**TiO2 (Pnma): the thickness of a film with (001) faces required for a prescribed band gap**

The aim was to find the thickness of a film with (001) faces that brings the band gap of TiO2 (Pnma) to 2.253 eV, within a tolerance of 0.020 eV, on the basis of PBEsol calculations carried out in Quantum ESPRESSO 7.5. Runs can be carried out only at 4.5, 9, 13.5 and 18.1 Å, with no intermediate settings.

We began at 13.5 Å, which yields 2.655 eV. As the value exceeds the target and one run alone gives no indication of direction, we tried 4.5 Å next and obtained 2.243 eV. This agrees with the target of 2.253 eV within the tolerance, and the search therefore ends here.